The electron affinity of CdTe (zinc blende) should come to 4.02 eV (tolerance 0.01 eV). The thickness of a film with (110) faces is varied, and each setting is calculated with LDA in VASP. We can set up runs at 6.8, 9.1, 11.3 and 13.6 Å and at no other setting.

Starting at 13.6 Å, the calculation gives 4.21 eV.

Too high on the first run, which already used an extreme setting. The remaining choices all lie on one side. Trying 11.3 Å: 4.12 eV.

The step helped but fell short. Next is 6.8 Å, with 3.94 eV.

Between 6.8 Å and 11.3 Å the value must cross the target. At 9.1 Å the result is 4.02 eV.

Close enough to 4.02 eV. Stopped after four runs.